Calculations with r2SCAN+D3(BJ) in VASP are used to find at which biaxial strain in the (111) plane the band gap of C (diamond) equals 4.34 eV, within 0.01 eV. Calculations are available only at -1, -0.5, 0, +0.5 and +1 %.

The search begins at −0.5 %, which gives 4.36 eV. The value is too high, and a single run does not tell which direction to take, so a second run follows at −1 %, giving 4.37 eV. By a linear estimate from the last two runs, the target lies at about +0.50 %. The closest setting that can be used is +0.5 %, and it gives 4.31 eV. With the target between the results at −0.5 % and +0.5 %, 0 % is chosen next, between the two. It yields 4.34 eV. That is close enough to the target of 4.34 eV, and the search stops here.